We look for the biaxial strain in the (001) plane that gives Mg5ZnO6 (Cmmm) a minimum direct gap of 3.67 eV, within 0.01 eV, using LDA calculations in FLEUR. Structures were not relaxed with the method used here but earlier, with PBEsol. Keep in mind that calculations are possible at -1, -0.5, 0, +0.5 and +1 % only.

We start at 0 % and obtain 3.82 eV.
At this point the result is too high, but one run cannot show the direction. A second run at +1 % yields 3.67 eV.
With this, the result is within the tolerance and we stop after two runs.